Screening crystals of space group Cm for a specified volume per atom

Using PET-OMat-S in UPET 0.3.1, we calculate the volume per atom of 12 crystals of space group Cm one after the other until one reaches 22.97 Å³ within 0.80 Å³. Before any calculation, we have the mean atomic mass of every candidate, as follows.

```
candidate,mean atomic mass (u)
SiGe2Sn,73
AlGa5As6,69
TiNb5C5,52
Cd4Te2SeS,102
Al6Sb3As2P,59
AlB3As2P2,34
Si3Ge6C,53
Ta4AsP3,111
MgZn2CdSeS3,55
GaIn3Bi2Sb2,134
YGa5N6,43
GeSnSb2TeSe4,98
```

Among crystals of space group Cm, a higher mean atomic mass mostly goes with a larger volume per atom, as earlier results show. The search uses this relation to choose its candidates.

1. The first candidate is SiGe2Sn, and its volume per atom comes out as 25.81 Å³.
2. The value lies above the target. We therefore choose Al6Sb3As2P, with a lower mean atomic mass of 59 u, and obtain 26.28 Å³.
3. Here Al6Sb3As2P departs from the expected trend and moves away from the target, so more than the mean atomic mass matters. The search continues. We are above the target and move to YGa5N6, whose mean atomic mass of 43 u is lower. This gives 12.78 Å³.
4. The last two results, joined by a straight line, point to a mean atomic mass of about 55 u. Of the candidates left, MgZn2CdSeS3 (55 u) comes closest, and its calculation returns 23.23 Å³.

The result meets the target of 22.97 Å³, so this crystal is the one sought.